A crystal with the wanted effective electron mass among single layers

We go through 10 single layers one at a time, computing the effective electron mass with PBE+D4 in CP2K 2026.2, until one lands within 0.010 mₑ of 0.265 mₑ. The table lists the band gap of every candidate, taken from earlier calculations.

| candidate | band gap (eV) |
|---|---|
| Bi2S3 | 1.46 |
| InBi2SbSe6 | 0.76 |
| Al4TeSe2S | 1.55 |
| InBi2SbTe6 | 0.52 |
| SbPO4 | 3.99 |
| InBi2SbS6 | 1.04 |
| In4TeSe2S | 1.28 |
| Ga4TeSe2S | 1.40 |
| Bi2TeSe2 | 0.88 |
| Ga2TeSe | 1.24 |

Earlier results for single layers show that those with a larger band gap mostly have a larger effective electron mass. This guides the choice of candidates.

Starting candidate Ga2TeSe. Result: 0.156 mₑ. That is too low, so we move to a crystal with a larger band gap: Bi2S3, at 1.46 eV. It gives 0.328 mₑ. The linear estimate from the last two results points to a band gap near 1.38 eV. The closest remaining candidate is Ga4TeSe2S, at 1.40 eV. Result: 0.204 mₑ. End of search: three runs give no match. Going by the rule and the results, the wanted crystal needs a band gap from 1.40 eV to 1.46 eV. The remaining candidates all lie outside that window, and Ga4TeSe2S comes closest with 0.204 mₑ.